# Finding the strain along a shortest lattice vector under uniaxial stress that gives ZrHfTeO3 (single layer) a target minimum direct gap

Goal of this workflow: a minimum direct gap of 2.183 eV (within 0.030 eV) for ZrHfTeO3 (single layer), reached by adjusting the strain along a shortest lattice vector under uniaxial stress. Each run is an HSE06@PBE calculation in GPAW. The structures used here were relaxed beforehand with PBEsol. The set of settings that can be run is fixed to -1, 0, +1 and +2 %.

To begin, we calculate at 0 %. The result is 1.817 eV. Too low so far. A second run at +1 % will show which direction to take, and it gives 1.671 eV. The last step went the wrong way, so we turn around and try -1 %, on the other side. It gives 2.186 eV. The result falls within the tolerance, which completes the search. Exactly 2.183 eV would correspond to about -0.99 %, going by interpolation between the runs.